**Target mean nearest-neighbour distance: a search among crystals of three elements**

Search over 13 crystals of three elements. Target mean nearest-neighbour distance: 1.74 Å within 0.05 Å. Each candidate is a separate revPBE calculation in ABINIT 10.8.3. Each candidate's mean atomic mass is known in advance:

```
candidate         structure  mean atomic mass (u)
CaPbTe2              P4/mmm                 125.6
B2PN                    R3m                  16.7
ScAl3N4               P-43m                  22.7
Hf5SiN8               F-43m                  73.8
AlGaAu         half-Heusler                  97.9
CaPbSe2              P4/mmm                 101.3
ZrHfO4                P-4m2                  55.6
Al3BN4                P-43m                  18.5
ZnGeN2                  R3m                  41.5
HfGeO4                P-4m2                  52.5
PbZrO3     cubic perovskite                  69.3
ZrCo2Si6              P-3m1                  42.0
ZrHfS4                P-4m2                  66.3
```

Known trend for crystals of three elements: mean atomic mass and mean nearest-neighbour distance mostly rise together. The choice of candidates follows this.

The search starts with ZrHfO4, which gives 2.07 Å. That is too high. Next comes a crystal with a lower mean atomic mass: ZnGeN2, at 41.5 u. It gives 1.90 Å. By a straight line through the last two points, the target lies at a mean atomic mass of about 28.2 u. The next pick is ScAl3N4 (22.7 u), which gives 1.96 Å. ScAl3N4 went the wrong way. So the mean atomic mass alone does not decide the result. The search continues. Being too high, the result points towards a lower mean atomic mass. The choice falls on B2PN (16.7 u), which gives 1.70 Å. This is the crystal that was looked for. The search ends here.